The task: among 10 films with (100) faces that contain tin, find one whose surface energy is 0.61 J/m², within 0.04 J/m². We run PBE in GPAW for one crystal at a time. Earlier calculations give the mean nearest-neighbour distance of each candidate. Here they are.

\begin{tabular}{lrrr}
\hline
candidate & crystal structure & film & mean nearest-neighbour distance (Å) \\
\hline
Ti2SiSn(100) & Pmn2\_1 & 3.8 Å & 2.6258 \\
Si2Ge2SnC(100) & Imm2 & 5.8 Å & 2.1123 \\
SnPbSe2(100) & P4/nmm & 4.3 Å & 2.8134 \\
BaSn(100) & Cmcm & 10.7 Å & 3.2731 \\
Sn2SeS(100) & Pmn2\_1 & 4.1 Å & 2.6575 \\
Si2GeSnC2(100) & I-4m2 & 5.3 Å & 2.0328 \\
Sn3TeSe2(100) & Immm & 8.7 Å & 2.8412 \\
ZrSnTe(100) & P4/nmm & 8.2 Å & 2.9424 \\
MnGeSn(100) & P4/nmm & 6.5 Å & 2.5743 \\
Cu2AgAuSn2(100) & I4mm & 4.2 Å & 2.6118 \\
\hline
\end{tabular}

To choose, we use what earlier results show for films with (100) faces that contain tin. Those with a larger mean nearest-neighbour distance mostly have a lower surface energy. The first candidate is Sn2SeS(100). Its surface energy comes out as 0.19 J/m². This is too low, so we go to a crystal with a smaller mean nearest-neighbour distance. That is Si2Ge2SnC(100), with 2.1123 Å. Its result is 1.02 J/m². The result is too high. We move to a larger mean nearest-neighbour distance and take MnGeSn(100) (2.5743 Å). It gives 0.62 J/m². It meets the target within the tolerance. We have found our crystal.